Using LAK in VASP 6.6.1, the minimum direct gap was calculated for one candidate at a time, to find which of 13 crystals of space group P3m1 reaches 0.8 eV, within 0.1 eV. Structures were relaxed with r2SCAN first, and the properties were then calculated on those fixed structures with a different method. We already know the mean atomic mass for all candidates, as shown below.

```json
[
  {"candidate": "GaAlN2", "mean atomic mass (u)": 31.18},
  {"candidate": "Ga5InN6", "mean atomic mass (u)": 45.62},
  {"candidate": "Al5InN6", "mean atomic mass (u)": 27.81},
  {"candidate": "Ga2InBN4", "mean atomic mass (u)": 40.14},
  {"candidate": "Zn2Cd4Se5S", "mean atomic mass (u)": 83.94},
  {"candidate": "CaGaGeH", "mean atomic mass (u)": 45.86},
  {"candidate": "SiC", "mean atomic mass (u)": 20.05},
  {"candidate": "MgCd7Se8", "mean atomic mass (u)": 90.18},
  {"candidate": "ZnHgTeSe", "mean atomic mass (u)": 118.14},
  {"candidate": "Mg3SiSe", "mean atomic mass (u)": 35.99},
  {"candidate": "Cd2TeSe", "mean atomic mass (u)": 107.85},
  {"candidate": "HfSi3C4", "mean atomic mass (u)": 38.85},
  {"candidate": "LiAlO2", "mean atomic mass (u)": 16.48}
]
```

Earlier results for crystals of space group P3m1 show that those with a higher mean atomic mass mostly have a smaller minimum direct gap. This guides the choice of the next candidate.

1. The first candidate is Ga2InBN4, whose minimum direct gap comes out at 1.5 eV.
2. That is too high, so a crystal with a higher mean atomic mass comes next: CaGaGeH, with a mean atomic mass of 45.86 u. It gives 1.7 eV.
3. With CaGaGeH the value went the wrong way, contrary to the rule of thumb. Clearly the mean atomic mass does not decide everything, and the search goes on. Since the value is too high, the next candidate should have a higher mean atomic mass. That is Zn2Cd4Se5S, at 83.94 u, and it yields 1.5 eV.
4. Too high, so we looked for a higher mean atomic mass. The choice is Cd2TeSe, whose mean atomic mass is 107.85 u, and the result is 0.9 eV.

The search is finished: this is the crystal that was sought, found after four runs.